### Screening crystals that contain bismuth for a given band gap

Among 12 crystals that contain bismuth, one with a band gap of 0.57 eV, within 0.10 eV, is sought. Calculations use HSE03 in VASP 6.6.1, for one candidate at a time. A separate relaxation with PBE gave the crystal structures used here. For all candidates, the mean atomic mass is known in advance. It is given below.

```
candidate,mean atomic mass (u)
Al3In2Bi5 (R3m),135.55
ScBiO3 (R3c),60.39
Bi2O3 (R-3c),93.19
TlBiSe2 (R-3m),142.83
Ta4AgBiO12 (P-1),68.48
ScAlBi2O6 (R3),58.59
Ba3BiN (P6_3/mmc),127.00
K6BiAs (P4/mmm),64.81
Bi2Se3 (Pnma),130.97
VBi2SbO8 (P-1),59.89
Bi2Te3 (Pnma),160.15
LaBi (rock salt),173.94
```

For crystals that contain bismuth, a higher mean atomic mass mostly goes with a smaller band gap. The search uses this trend to pick candidates.

We start with Ba3BiN. The calculated band gap is 1.17 eV.

This lies above the target. We therefore try TlBiSe2, whose mean atomic mass is higher, at 142.83 u. Its result is 0.53 eV.

This meets the target of 0.57 eV, so the search ends here.